Pressure needed for a target volume per atom in CdHgTeS (P4/mmm)

At which pressure does CdHgTeS (P4/mmm) have a volume per atom of 23.844 Å³, within 0.070 Å³? To be answered by PBEsol calculations in Quantum ESPRESSO. Runs are available only at 0, 1.5, 3 and 4.5 GPa.

Initial setting 3 GPa, result 22.932 Å³.

Because pressure lowers the volume per atom, a value that is too low calls for a step toward 0 GPa. Run at 0 GPa: 23.877 Å³.

This is within the tolerance around the target of 23.844 Å³, so the search ends here after two runs.